Goal: find which of 9 crystals of space group Cmcm has a formation energy of -0.39 eV/atom, within 0.06 eV/atom. Candidates are calculated one at a time with SevenNet-0 in SevenNet. For guidance, the table gives the mean atomic mass of every candidate, already known.

| candidate | mean atomic mass (u) |
|---|---|
| TiSiO4 | 23.32 |
| BaSi | 82.71 |
| LiH2ClO | 12.08 |
| Pt2W | 191.33 |
| Li2TeO4 | 29.35 |
| BiPO4 | 50.66 |
| TaSbO5 | 54.67 |
| CuSeO4 | 34.42 |
| ZrSi2 | 49.13 |

In earlier results for crystals of space group Cmcm, the formation energy is mostly higher where the mean atomic mass is higher. This is used to pick candidates.

The first calculation, for CuSeO4, gives -0.57 eV/atom.

The value falls short, so we choose a higher mean atomic mass. ZrSi2, with 49.13 u, gives -0.65 eV/atom.

The result for ZrSi2 moved away from the target, against the rule of thumb, so mean atomic mass is not all that counts. The search continues. Since the value is too low, we pick TaSbO5, whose mean atomic mass is higher at 54.67 u. The result is -1.96 eV/atom.

TaSbO5 goes against the expected trend and lands further from the target, so more than mean atomic mass matters here. The search continues. Since the value is too low, we pick Pt2W, whose mean atomic mass is higher at 191.33 u. The result is -0.39 eV/atom.

The target of -0.39 eV/atom is met, and the search ends with this crystal.